### Finding the right strain along [001] under uniaxial stress for a chosen mean nearest-neighbour distance in SiO2 (I4_1/amd)

We look for the strain along [001] under uniaxial stress that gives SiO2 (I4_1/amd) a mean nearest-neighbour distance of 1.7759 Å, within 0.0020 Å. Each run is a PET-MAD-S 1.6 calculation in UPET. Runs were possible at a fixed set of settings only. These were -2, -1, 0, +1 and +2 %.

We start at 0 %. The result is 1.7553 Å. The current value is too low. Here the physics helps, since stretching a crystal usually moves its atoms apart. The next setting is therefore +1 %. It gives 1.7651 Å. A linear estimate puts the target at roughly +2.1 %. We try +2 %, the nearest setting, and get 1.7749 Å. The value is within the tolerance. No further runs are needed.

All of these runs are collected in the table below. They appear in the order they were made.

```
strain (%)  mean nearest-neighbour distance (Å)
0                                        1.7553
1                                        1.7651
2                                        1.7749
```